Target: an ionisation energy of 7.6 eV, within 0.1 eV, among 14 films with (100) faces. Candidates are calculated sequentially with LDA in SIESTA. These calculations start from structures that had already been relaxed with PBEsol.

Each candidate's band gap has already been calculated. The values are summarised in the table below.

```
candidate        crystal structure             film  band gap (eV)
GaInO3(100)                   C2/m           19.0 Å            1.6
Ga2SeS(100)                 Pmn2_1            5.6 Å            0.3
YScO3(100)                    C2/m           11.6 Å            3.6
Si3Ge2Sn(100)                 Imm2  4.0 Å, H-capped            1.5
In5SbAs4(100)                I-4m2            8.8 Å            0.7
Al2InSbAs2(100)               Imm2            8.4 Å            0.9
Ga3AsN2(100)                  Imm2            3.4 Å            2.4
HfO2(100)                   Pca2_1           10.4 Å            4.0
Zn3Hg2Te5(100)               I-4m2            4.4 Å            1.9
Al2GaP3(100)                 I-4m2            5.8 Å            0.3
WO3(100)                    P4/ncc           10.5 Å            1.4
CsHF2(100)                  I4/mcm           12.2 Å            6.4
Na2CdSnTe4(100)              I-42m            8.2 Å            1.0
ScInO3(100)                   C2/m           17.2 Å            2.0
```

The search draws on a trend seen in earlier results for films with (100) faces, where a larger band gap mostly comes with a higher ionisation energy.

1. The first candidate is Ga2SeS(100), with a calculated ionisation energy of 5.5 eV.
2. Since the value is too low, YScO3(100) is tried next because of its larger band gap of 3.6 eV. Its result is 6.1 eV.
3. The result lies below the target. We therefore move to a larger band gap and try CsHF2(100) (6.4 eV), which gives 7.6 eV.

With this result inside the tolerance, the crystal sought has been found.